Target for AlBN2 (Pmc2_1): a minimum direct gap of 2.269 eV, within 0.006 eV. I vary the thickness of a film with (010) faces and calculate each setting with vdW-DF in SIESTA. Before these calculations I had relaxed all crystal structures with r2SCAN. Runs are possible at 5, 10.1, 15.1 and 20.1 Å only, so I have to work with those points.

I start at 20.1 Å, which gives 2.256 eV.

With the first run at an end of the range and its value too low, only settings on one side remain. I tried 10.1 Å and got 2.272 eV.

That is within the tolerance, so I stop here after two runs.